To find the pressure that brings the lattice parameter a of Sn2Se3S (P-3m1) to 3.757 Å (tolerance 0.001 Å), we ran a series of MACE-MPA-0+D3(BJ) calculations in MACE. Within this study, runs can be made at 0, 0.5, 1 and 1.5 GPa and at no other setting.

At 0 GPa, the initial calculation yields 3.767 Å. At this stage the result was too high. It is known that pressure usually shortens the lattice parameters, so 1 GPa was chosen next, giving 3.749 Å. A straight line through the last two runs reaches the target at about 0.56 GPa. The nearest available setting, 0.5 GPa, gives 3.757 Å. Since this result is within the tolerance, no further runs were needed. In total, the search took three runs.